The question here is at which biaxial strain in the (110) plane the minimum direct gap of Si (diamond) reaches 2.520 eV, within 0.040 eV, and we answer it with PBE calculations in PySCF 2.15.1. The starting point is a set of structures relaxed with PBEsol, a different method from the one behind these results. Keep in mind, though, that runs are possible at 0, +1.2, +2.4 and +3.6 % and nowhere in between.

First we try 0 %. That gives 2.616 eV.

The first run lay at the limit of the available settings, and its value is too high. Of the settings left, +1.2 % is taken next. The result is 2.392 eV. Here the search ends without a setting that works. The target of 2.520 eV lies between the results for 0 % and +1.2 %, which are neighbours among the available settings, but neither result is within the tolerance. The closer of the two is 0 %, with 2.616 eV, and a straight line between the two results would reach the target at about +0.5 %.